## Reaching a set mean nearest-neighbour distance in HfPtS4 (P2/m) by varying the biaxial strain in the (100) plane

The question is which biaxial strain in the (100) plane gives HfPtS4 (P2/m) a mean nearest-neighbour distance of 2.4343 Å, to within 0.0008 Å. I answered it with PBE+D3(BJ) calculations in GPAW 26.7.0. Runs are only available at -3.6, -2.4, -1.2 and 0 %.

Starting at −3.6 %: 2.4329 Å. Since stretching a crystal usually moves its atoms apart and the value so far is too low, −2.4 % is the next setting to try. It gives 2.4367 Å. There is no setting that hits 2.4343 Å. It falls between the results of the adjacent settings −3.6 % and −2.4 %, both outside the tolerance. Closest: −3.6 %, with 2.4329 Å. By linear interpolation the target corresponds to about −3.2 %.